# YScTa2O8 (P2): in-plane stress against biaxial strain in the (001) plane

At which biaxial strain in the (001) plane does YScTa2O8 (P2) have an in-plane stress of -3.932 GPa, within 0.400 GPa? To be answered by PBEsol calculations in VASP. Runs are available only at -1.6, -0.8, +0.8 and +1.6 %.

Start at +0.8 %. Result: 2.015 GPa. The result is too high, and more stretching needs more tensile stress. That points to -1.6 %, which was run next and gives -4.146 GPa. This is within the tolerance around the target of -3.932 GPa, so the search ends here after two runs.